**Tuning the volume per atom of Ti3C2 (R3m) by adjusting the biaxial strain in the (0001) plane**

At what biaxial strain in the (0001) plane does the volume per atom of Ti3C2 (R3m) reach 11.853 Å³, to within 0.020 Å³? Calculations with GFN1-xTB in tblite answer the question. Only certain settings are open to the calculations here, namely 0, +1, +2 and +3 %.

The first run, at +1 %, gives 11.732 Å³. So far the value is too low. Since stretching a crystal usually gives it more volume, the next setting to try is +3 %, which gives 12.001 Å³.

Drawing a straight line through the two most recent results puts the target near +1.9 %. We run at +2 %, the closest setting on offer, and get 11.867 Å³. The result is within the tolerance, so the search finishes after three runs.